To find the strain along [010] under uniaxial stress at which W4SeS7 (Pm) had a uniaxial stress of 1.893 GPa, within 0.200 GPa, a series of GFN1-xTB calculations was run in tblite. The calculations were restricted to the settings -1, -0.5, +0.5 and +1 %, and no other values were accessible.

The search began at -0.5 %, which gave -0.983 GPa. Because more stretching needs more tensile stress, and the value obtained so far was too low, the appropriate next setting was +1 %. It gave 1.842 GPa. Since this fell within the tolerance, the search stopped after two runs.